Among 14 crystals of space group P3m1, one with a density of 17.312 g/cm³ (tolerance 0.200 g/cm³) is sought. The density is calculated candidate by candidate using r2SCAN in VASP 6.6.1. The mean atomic mass of each candidate is already known and is listed below.

| candidate | mean atomic mass (u) |
|---|---|
| BaGaSn4 | 113.65 |
| Ge3Sn | 84.15 |
| TaW | 182.39 |
| Si3GeSn2 | 65.72 |
| SiGe3Pb2 | 110.06 |
| CdSnSb2 | 118.66 |
| MgCd2HgS4 | 72.24 |
| LiScS2 | 29.00 |
| In4Au3Sn2 | 143.07 |
| Mg5Hg3SeS7 | 64.17 |
| ScIn2N3 | 52.77 |
| B3SbN2 | 30.37 |
| Ge7C | 65.05 |
| Cd4Hg2Se5S | 106.48 |

Candidates are picked using a trend seen in earlier results for crystals of space group P3m1, where a higher mean atomic mass mostly goes with a higher density.

ScIn2N3 is tried first and gives 5.754 g/cm³. As the result is too low, the search moves to a higher mean atomic mass, choosing TaW (182.39 u). This gives 17.355 g/cm³. This is the crystal being sought, so the search ends here.